We look for the biaxial strain in the (0001) plane that gives GaInP2 (R3m) a band gap of 0.476 eV, to within 0.007 eV, using PBEsol in Quantum ESPRESSO. The structures come from an earlier relaxation with PBE, a different method from the one used here. The setup allows runs at -0.75, 0, +0.75 and +1.5 % and at no other settings.

The run at 0 % gives 0.455 eV. That is too low, and one run does not show which way to go. A second run at +1.5 % gives 0.391 eV. From the last two runs a straight line gives roughly -0.49 %. We take -0.75 % as the nearest setting. Result: 0.489 eV. The available settings offer no match. -0.75 % and 0 % are neighbours whose results enclose 0.476 eV, and both miss it by more than the tolerance. The nearest is -0.75 %, which gives 0.489 eV, and a straight line between the results crosses the target near -0.46 %.

The following table collects the runs above in chronological order.

| strain (%) | band gap (eV) |
|---|---|
| 0 | 0.455 |
| 1.5 | 0.391 |
| -0.75 | 0.489 |